**Searching crystals that contain nickel for a target density**

The question here is which of 14 crystals that contain nickel has a density of 12.521 g/cm³, within 0.300 g/cm³, with the density calculated for one candidate at a time at the PET-OMat-S level in UPET.

The table below gives the mean atomic mass of each candidate, which is known beforehand.

<table>
<tr><th>candidate</th><th>mean atomic mass (u)</th></tr>
<tr><td>ZnNi (P4/mmm)</td><td>62.04</td></tr>
<tr><td>Fe2Co3Ni2 (I4mm)</td><td>57.98</td></tr>
<tr><td>VNi2Sb (Heusler)</td><td>72.52</td></tr>
<tr><td>Ni3Pd2PtSiGe2 (Pm)</td><td>84.15</td></tr>
<tr><td>CoNiSiGe (Pmc2_1)</td><td>54.59</td></tr>
<tr><td>VNiSi (P-62m)</td><td>45.91</td></tr>
<tr><td>Fe2Ni2PdIr3 (Pmm2)</td><td>114.02</td></tr>
<tr><td>Ni2Cu5 (R-3m)</td><td>62.16</td></tr>
<tr><td>Ni2AuPd (I-4m2)</td><td>105.19</td></tr>
<tr><td>Ni7RuSi4 (P-3m1)</td><td>52.02</td></tr>
<tr><td>Al2Co2NiCu (P-4m2)</td><td>49.01</td></tr>
<tr><td>Fe4CoNiPt2 (Cm)</td><td>91.40</td></tr>
<tr><td>Fe5Ni3 (C2)</td><td>56.91</td></tr>
<tr><td>AlNi2As (Pmc2_1)</td><td>54.82</td></tr>
</table>

The choice of candidates was guided by earlier results for crystals that contain nickel, in which a higher mean atomic mass is mostly accompanied by a higher density.

Beginning with Fe2Co3Ni2, one obtains a density of 8.690 g/cm³.

Since the target is undershot, the next candidate is Fe4CoNiPt2, whose mean atomic mass is higher at 91.40 u, and it returns 11.985 g/cm³.

Too low a result leads next to Ni2AuPd, whose mean atomic mass of 105.19 u is higher, and the calculation gives 12.673 g/cm³.

This value matches the target of 12.521 g/cm³ within the tolerance, so this crystal is the one sought.